We search for the strain along [11-20] under uniaxial stress that brings the band gap of GaSe (P6_3mc) to 1.65 eV, within 0.01 eV, using HSE06@PBE calculations in GPAW. The calculations use structures relaxed with r2SCAN+D3(BJ). Runs can be made at -0.5, 0, +0.5 and +1 % and at no other settings.

A first run at 0 % gives 1.69 eV. This is too high, and one run does not show which way to go. A second run at +0.5 % gives 1.64 eV. This lies within the tolerance, and the search is complete. Between the runs, the interpolated setting for exactly 1.65 eV is about +0.400 %.